Finding the share of Rb replaced by K that gives CsRb3I2Br2 (I4/mmm) a chosen lattice parameter a

We ask at which share of Rb replaced by K the lattice parameter a of CsRb3I2Br2 (I4/mmm) reaches 7.332 Å within 0.006 Å, and answer this with vdW-DF calculations in SIESTA. We compute this quantity only at 0, 33.3, 66.7 and 100 %.

We start at 100 % and obtain 7.199 Å. The search starts at one end of the range, where the value turns out too low. The remaining settings all lie on one side, and the run with 33.3 % returns 7.297 Å.

A linear estimate from the last two runs puts the target near 9 %, so we run at 0 %, the closest available setting, and obtain 7.329 Å. This run satisfies the tolerance and completes the search.